We have 9 crystals that contain yttrium. We want one with an effective hole mass of 0.388 mₑ, give or take 0.070 mₑ. Each candidate is calculated separately with r2SCAN in VASP.

The table below lists the band gap for each candidate. These values come from earlier calculations.

| candidate | structure | band gap (eV) |
|---|---|---|
| Y6ScAlN8 | R-3m | 0.60 |
| YInN2 | I4_1/amd | 1.63 |
| LaYSc2O6 | Cm | 3.73 |
| CsYSe2 | R-3m | 2.23 |
| RbYBr2Cl2 | R3m | 4.57 |
| YScIn2N4 | Cm | 1.61 |
| YNbO4 | I-4m2 | 2.30 |
| Y12SiO20 | I23 | 3.47 |
| YAlGa6N8 | C2/m | 0.58 |

We can lean on earlier results for crystals that contain yttrium. In those, the effective hole mass is mostly larger where the band gap is larger. So we pick candidates with that in mind. We start with CsYSe2. The result is 0.495 mₑ. The value is above the target. Next comes a crystal with a smaller band gap: YScIn2N4, at 1.61 eV. Its result is 0.572 mₑ. The result for YScIn2N4 moved away from the target. That goes against the rule of thumb. So the band gap is not all that matters. Since the value is too high, the next candidate should have a smaller band gap. Y6ScAlN8 (0.60 eV) is chosen and gives 0.426 mₑ. This is close enough to 0.388 mₑ. So this crystal is the one we wanted.